Problem: which of 15 crystals that contain palladium has a mean nearest-neighbour distance of 2.769 Å, within 0.020 Å? The mean nearest-neighbour distance is calculated for one candidate at a time with SevenNet-0 in SevenNet.

The table gives the known mean atomic mass of the candidates.

\begin{tabular}{lr}
\hline
candidate & mean atomic mass (u) \\
\hline
InCuAuPd (P3m1) & 120.44 \\
PdSn4 (Ccce) & 116.25 \\
LuPd3 (Cu3Au type) & 123.56 \\
PdPtSiGe (Pmc2\_1) & 100.55 \\
AlPd2 (Pnma) & 79.94 \\
K4AuPd3Pb4 (C222) & 125.12 \\
CoPdPt (P3m1) & 120.14 \\
ScPd3 (Cu3Au type) & 91.05 \\
Cs2HgPdI3Cl3 (Fmm2) & 105.99 \\
TiPd (CsCl type) & 77.14 \\
Ag2PdO2 (Immm) & 70.83 \\
Pd2SiGe (Pmn2\_1) & 78.39 \\
Co4PdPt2Ir (P2/c) & 115.57 \\
FePd (WC type) & 81.13 \\
PdGe (P2\_13) & 89.53 \\
\hline
\end{tabular}

Here we rely on earlier results for crystals that contain palladium, in which a higher mean atomic mass mostly goes together with a larger mean nearest-neighbour distance.

To start, we take AlPd2, which gives 2.575 Å. As the value falls short of the target, the next candidate should have a higher mean atomic mass. This is PdPtSiGe, at 100.55 u, which gives 2.461 Å. The value for PdPtSiGe went the wrong way, which shows that mean atomic mass alone does not decide the outcome. We go on. As the value falls short of the target, the next candidate should have a higher mean atomic mass. This is LuPd3, at 123.56 u, which gives 2.891 Å. A straight line through the last two results puts the target at a mean atomic mass of about 117.03 u. Of the remaining candidates, PdSn4 (116.25 u) comes nearest and gives 2.832 Å. By a straight line through the two latest results, the target lies near a mean atomic mass of 108.44 u. Trying Cs2HgPdI3Cl3 (105.99 u) gives 2.769 Å. With this crystal the search ends after five runs.